### Finding the biaxial strain in the (010) plane at which K2SnTe3 (Cmce) reaches a target volume per atom

The aim of this numerical experiment is to find the biaxial strain in the (010) plane at which the volume per atom of K2SnTe3 (Cmce) reaches 35.945 Å³, within 0.050 Å³, using PBE+D3 calculations in SIESTA. Runs are available at -2.25, -1.5, -0.75 and 0 % and at no other setting.

At −0.75 %, the starting point of the search, the result is 36.288 Å³.

As the current result is too high and stretching a crystal usually gives it more volume, the search continues on the side this indicates, with −2.25 %. That run gives 35.606 Å³.

Fitting a straight line to the last two results suggests a setting of about −1.50 %. The run at −1.5 %, which is closest to this estimate, gives 35.955 Å³.

With this value inside the tolerance, the search is complete after three runs.